This search concerned the strain along the line at right angles to a shortest lattice vector under uniaxial stress needed for GeSb2Se4 (single layer) to reach a minimum direct gap of 0.534 eV, within 0.002 eV. The minimum direct gap was calculated with r2SCAN, using GPAW. These calculations were based on structures that had earlier been relaxed with rev-vdW-DF2. The calculations were restricted to the settings -2, -1, 0, +1 and +2 %, and no other values were accessible.

A first run was made at 0 % and gave 0.516 eV. The value lay below the target, but one run did not indicate the direction of change. A second run at +1 % gave 0.487 eV. A linear estimate from the last two runs put the target at about −0.6 %, so the next run was made at the nearest available setting, −1 %. It gave 0.533 eV. The search was therefore finished, having reached 0.534 eV within the tolerance.